So for AlGa3P4 (R3m), we're looking for the pressure where the volume per atom comes out at 19.8 Å³, within 0.1 Å³. The runs are PET-OMat-S, done in UPET. Runs are possible at 0, 1.5, 3, 4.5 and 6 GPa. That's the full list.

We start at 0 GPa. That gives 20.9 Å³. Right now we are too high. Here is the physics: pressure lowers the volume per atom. That points to 1.5 GPa. The result is 20.5 Å³.

A linear estimate from the last two runs says about 4.1 GPa. Closest available is 4.5 GPa. It gives 19.8 Å³. That is within the tolerance. We stop here.

To sum up, here are all the runs in the order we made them.

\begin{tabular}{lr}
\hline
pressure (GPa) & volume per atom (Å³) \\
\hline
0 & 20.9 \\
1.5 & 20.5 \\
4.5 & 19.8 \\
\hline
\end{tabular}